### Worked example: the pressure at which TaPtIrW (Pmm2) reaches a given lattice parameter a

We wish to know the pressure at which the lattice parameter a of TaPtIrW (Pmm2) comes to 2.7585 Å, give or take 0.0020 Å. Calculations with r2SCAN, carried out in VASP 6.6.1, will settle the question. The calculations can be carried out only at the following settings: 0, 4, 8 and 12 GPa.

The first run, at 0 GPa, gives 2.7913 Å. As the current value is too high and pressure usually shortens the lattice parameters, the search moves to 4 GPa. This gives 2.7795 Å. A linear estimate from the last two runs puts the target at roughly 11.1 GPa. The nearest setting we can use is 12 GPa, and there the result is 2.7579 Å. This is within the tolerance, so the search stops here.